For SiGeO4 (C2), we seek the share of O replaced by N at which the gap between filled and empty levels comes to 1.161 eV within 0.020 eV, using PBE calculations in GPAW. Calculations are available only at 0, 4.17, 6.25 and 12.5 %, so the answer must be chosen from these settings.

The search begins at 0 % with a value of 3.724 eV. A value above the target at the extreme first setting leaves only the settings on one side. Of these, 6.25 % comes next and yields 1.118 eV. The runs at 0 % and 6.25 % fall on either side of the target. A run at 4.17 %, lying between the two, gives 1.170 eV. This agrees with the target of 1.161 eV within the tolerance, so the search ends after three runs.

The table below lists all runs described above, in the order in which they were performed.

```json
[
  {"share replaced (%)": 0, "gap between filled and empty levels (eV)": 3.724},
  {"share replaced (%)": 6.25, "gap between filled and empty levels (eV)": 1.118},
  {"share replaced (%)": 4.17, "gap between filled and empty levels (eV)": 1.170}
]
```